# Mg3BN3 (P4/mmm): density as controlled by biaxial strain in the (100) plane

Target: a density of 2.72 g/cm³ ± 0.01 g/cm³ for Mg3BN3 (P4/mmm). The setting varied is biaxial strain in the (100) plane, and each run is a PET-MAD-S 1.6 calculation in UPET. The available settings are limited to -0.75, 0, +0.75 and +1.5 %.

Run 1 is at 0 % and gives 2.79 g/cm³. The current value is too high, and stretching a crystal usually lowers its density. The search therefore continued with +1.5 %, which produced 2.72 g/cm³. The result falls within the tolerance, which completes the search.